We search for the pressure that brings the effective hole mass of MgGeO3 (C2/c) to 2.01 mₑ within 0.01 mₑ, using rev-vdW-DF2 in VASP. We take the crystal structures as relaxed with PBE and do not relax them again. Runs are available at 0, 1.5, 3, 4.5 and 6 GPa and at no other setting.

We start at 0 GPa and obtain 2.12 mₑ.

The opening run at the edge of the range returns a value above the target. That leaves settings on one side only, and 3 GPa comes next, with a result of 2.07 mₑ.

The last two runs define a straight line that hits the target at about 6.6 GPa. We calculate at the nearest available setting, 6 GPa, which gives 1.98 mₑ.

A straight line through the two latest points meets the target near 5.0 GPa. At 4.5 GPa, the closest available setting, we obtain 2.01 mₑ.

The result lies within the tolerance, which ends the search after four runs.